The aim is to find, among 10 crystals that contain lead, one with a minimum direct gap of 0.5 eV (tolerance 0.1 eV). Each candidate is calculated in turn with MS2 in GPAW 26.7.0. These calculations use structures relaxed with rev-vdW-DF2. Each candidate with its known mean atomic mass:

| candidate | mean atomic mass (u) |
|---|---|
| Pb4TeSeS2 (Pm) | 137.44 |
| SiPbSbAs (R3m) | 107.99 |
| HfPbO3 (P4mm) | 86.74 |
| PbO (P4/nmm) | 111.60 |
| PbZrO3 (P4mm) | 69.28 |
| SnPbO3 (P4mm) | 74.78 |
| PbTiO3 (P4mm) | 60.61 |
| SnPbO2 (Cmc2_1) | 89.48 |
| GePbO2 (P4/nmm) | 77.96 |
| Pb4TeSe2S (Pm) | 143.30 |

Earlier results show that, for crystals that contain lead, the minimum direct gap is mostly smaller when the mean atomic mass is higher. This guides which candidate comes next. Starting with SnPbO3, the minimum direct gap comes out as 2.5 eV. Since the value is too high, we pick Pb4TeSeS2 with its higher mean atomic mass (137.44 u) and obtain 0.5 eV. That is within tolerance. This crystal is the one looked for, and the search ends.